The question is which of 13 films that contain titanium has a work function of 3.135 eV, within 0.080 eV. I answer it by calculating the candidates one after another with AM05 in SIESTA. Earlier calculations already provide the mean nearest-neighbour distance of each candidate. I list these values here.

| candidate | crystal structure | film | mean nearest-neighbour distance (Å) |
|---|---|---|---|
| TiSi(010) | – | 8 Å, Ti at the surface | 2.6409 |
| Ti3Nb3S2O10(100) | – | 10 Å, S at the surface | 2.0080 |
| TiTaSi2(010) | – | 8 Å, Ta at the surface | 2.6411 |
| TiMoSi2(010) | – | 8 Å, Mo at the surface | 2.6405 |
| Ti3ZnFe2(110) | – | 12 Å, Zn at the surface | 2.5096 |
| TiNi2SiGe2(110) | – | 8 Å, Ti at the surface | 2.3361 |
| TiRh(11-20) | R-3m | 8.8 Å | 2.5555 |
| Ti3Nb3Se2O10(100) | – | 10 Å, Se at the surface | 2.0288 |
| TiNbO4(100) | – | 10 Å, O at the surface | 1.9212 |
| Ti3CrFe2(110) | – | 12 Å, Cr at the surface | 2.5218 |
| TiFe(110) | – | 12 Å, Fe at the surface | 2.4740 |
| HfTiSi2(010) | – | 8 Å, Hf at the surface | 2.6435 |
| Ti2O3(0001) | R-3c | 9.3 Å | 1.9282 |

To choose the next candidate, I relied on earlier results for films that contain titanium: in these, a larger mean nearest-neighbour distance mostly comes with a smaller work function.

1. The first candidate is TiNi2SiGe2(110), with a work function of 3.819 eV.
2. Since the result is too high, I moved to TiRh(11-20), whose mean nearest-neighbour distance is larger at 2.5555 Å. The result is 3.353 eV.
3. The value is above the target. I therefore chose TiSi(010), with its larger mean nearest-neighbour distance of 2.6409 Å, and got 3.262 eV.
4. Above target, so the next candidate is HfTiSi2(010), with a larger mean nearest-neighbour distance of 2.6435 Å. It gives 3.127 eV.

With this result, I have found the crystal I was looking for, after four runs.